**Search for a target electron affinity among single layers**

Which of 14 single layers has an electron affinity of 4.0 eV, within 0.1 eV? The electron affinity is calculated with PW91 in GPAW 26.7.0, one candidate at a time. The following values of band gap come from earlier calculations on the candidates.

| candidate | band gap (eV) |
|---|---|
| GaP | 0.98 |
| CaI2 | 3.92 |
| Mg2PbBr6 | 3.40 |
| Mg2SnBr6 | 2.98 |
| Mg2GeBr6 | 3.13 |
| TiSeS | 0.58 |
| MgCdCl4 | 4.16 |
| ZnCdCl4 | 4.02 |
| MgBr2 | 4.78 |
| PtSe2 | 1.34 |
| Mg3BrCl5 | 5.59 |
| GeI2 | 2.11 |
| Ga2TeS | 1.48 |
| W3MoSe8 | 1.47 |

Earlier results for single layers show that those with a larger band gap mostly have a smaller electron affinity. This trend guided the choice of candidates.

First, Mg2PbBr6 is calculated: 3.5 eV. Since the value is below the target, GeI2 is chosen for its smaller band gap of 2.11 eV. Its result is 3.9 eV. The search ends with this crystal, which meets the target of 4.0 eV after two runs.